## Ionisation energy across films with (010) faces: search for a target value

This search looks through 10 films with (010) faces for an ionisation energy of 7.34 eV, within 0.10 eV. I ran PBEsol calculations in GPAW 26.7.0 for one candidate after another.

The table below gives the mean nearest-neighbour distance of each candidate, taken from earlier calculations.

| candidate | crystal structure | film | mean nearest-neighbour distance (Å) |
|---|---|---|---|
| Ga2S3(010) | Cc | 12.8 Å | 2.2621 |
| NaLiS2(010) | C2/m | 11.4 Å | 2.3860 |
| HfSiO4(010) | Cmmm | 6.5 Å | 1.8360 |
| Rb2CaHfSe4(010) | C2/m | 4.0 Å | 2.8060 |
| Si2GeC(010) | Cm | 6.9 Å | 2.0035 |
| BaGa2As2(010) | P2_1/c | 9.9 Å | 2.5742 |
| AlIn2Sb2P(010) | Cm | 8.8 Å | 2.5204 |
| YTaO4(010) | P2/c | 10.8 Å | 1.9581 |
| Al4As3P(010) | Cm | 4.0 Å | 2.3577 |
| BaSrSn2S4(010) | – | 12 Å, Sr at the surface | 2.6676 |

Earlier results for films with (010) faces show that those with a larger mean nearest-neighbour distance mostly have a lower ionisation energy. I use this to guide the choice. I started with Rb2CaHfSe4(010) and obtained 5.06 eV. The result is below the target. Next came Ga2S3(010), with a smaller mean nearest-neighbour distance of 2.2621 Å, which gave 5.93 eV. To bring the value up, I picked Si2GeC(010), with a smaller mean nearest-neighbour distance (2.0035 Å), and got 4.46 eV. Contrary to the rule of thumb, Si2GeC(010) lies further from the target. The mean nearest-neighbour distance is evidently not all that counts, and I went on with further candidates. Since the value falls short of the target, I took HfSiO4(010), whose mean nearest-neighbour distance is smaller at 1.8360 Å. The result was 7.36 eV. That matches the target of 7.34 eV within the tolerance, so this is the crystal I was after.